Which biaxial strain in the (0001) plane gives Zn2SeS (P3m1) a mean nearest-neighbour distance of 2.3577 Å, within 0.0020 Å? Runs with Stillinger-Weber in LAMMPS settle this. Only -4.5, -3, -1.5 and 0 % may be used as settings for the runs.

We start at 0 % and obtain 2.3827 Å. At present the value is too high. It is known that stretching a crystal usually moves its atoms apart, so the search moves to -1.5 %. This gives 2.3736 Å. A straight line through the last two runs reaches the target at about -4.1 %. The nearest available setting is -4.5 %, which gives 2.3521 Å. With the target between the values at -4.5 % and -1.5 %, we take -3 % and find 2.3616 Å. Between the neighbouring settings -4.5 % and -3 % the result passes 2.3577 Å, but neither comes within the tolerance. The best available is -3 %, giving 2.3616 Å. Drawing a straight line between the two results, the target would be reached at about -3.6 %.